Which of these 9 crystals that contain oxygen has an electronic permittivity of 5.40, within 0.10? I answered this with PBEsol+U calculations in VASP, one candidate after another. Before these calculations I relaxed the structures with r2SCAN. The band gap of each candidate is known from earlier calculations:

```json
[
  {"candidate": "BaTiO3", "structure": "Amm2", "band gap (eV)": 2.7},
  {"candidate": "Na4WMoO8", "structure": "F-43m", "band gap (eV)": 4.8},
  {"candidate": "VGa3O7", "structure": "R3m", "band gap (eV)": 3.6},
  {"candidate": "SrTiO3", "structure": "cubic perovskite", "band gap (eV)": 2.3},
  {"candidate": "SrZn2O3", "structure": "Immm", "band gap (eV)": 1.8},
  {"candidate": "Na2WO4", "structure": "spinel", "band gap (eV)": 5.0},
  {"candidate": "Ba2TiSnO6", "structure": "Fm-3m", "band gap (eV)": 2.9},
  {"candidate": "BaTiO3", "structure": "P4mm", "band gap (eV)": 2.2},
  {"candidate": "Ba2HfTiO6", "structure": "Fm-3m", "band gap (eV)": 2.7}
]
```

Earlier results for crystals that contain oxygen show that those with a larger band gap mostly have a lower electronic permittivity. I use this to guide the choice.

The first run, on VGa3O7, gives 4.13.

That is too low, so I take a crystal with a smaller band gap: SrTiO3, with 2.3 eV. It gives 5.63.

To bring the value down I go to a larger band gap: BaTiO3 (Amm2) at 2.7 eV gives 5.44.

So this is the one, found after three runs.